At which pressure does the shortest interatomic distance of BeS (wurtzite) come to 2.073 Å, to within 0.004 Å? Calculations with PBEsol in the unnamed code are used to answer this. Calculations are available only at the following settings: -2, -1, 0, 0.3, 0.7, 1.5, 3, 5, 7.5 and 10 GPa.

A first calculation at 0.3 GPa returns 2.091 Å. So far the result is too high. It is known that pressure usually brings the atoms closer together. The search therefore moves to 0.7 GPa, which yields 2.089 Å. The straight line defined by the last two runs meets the target at approximately 3.90 GPa. The next run is therefore made at 3 GPa, the nearest available setting, giving 2.073 Å. With this result inside the tolerance, the search is complete after three runs.